**Tuning the electron affinity of PdTe2 (single layer) by biaxial strain in its plane**

The target is an electron affinity of 3.723 eV for PdTe2 (single layer), with a tolerance of 0.010 eV. We vary the biaxial strain in its plane and compute each setting with HSE06@PBE in GPAW 26.7.0. Before these calculations, we relax the crystal structures with r2SCAN. The setup permits runs at -2, -1, 0, +1 and +2 %. No intermediate or further settings enter the calculation.

We start at -2 % and obtain 3.693 eV. With the first setting at the edge of the range and its value too low, the search has only one direction to go. It proceeds to -1 %, which gives 3.721 eV. The result meets the target of 3.723 eV within the tolerance, so the search stops here.